For Ga5InAs3P3 (P3m1), the pressure is sought at which the band gap equals 1.271 eV to within 0.009 eV. The runs are done with r2SCAN in GPAW. The available settings are limited to 0, 1.5, 3 and 4.5 GPa.

Starting at 0 GPa gives a value of 1.158 eV. With the extreme setting, the first result was too low. The search therefore continued on the one remaining side with 1.5 GPa, which gave 1.266 eV. The value is close enough to the target, so no further run is needed. The search took two runs.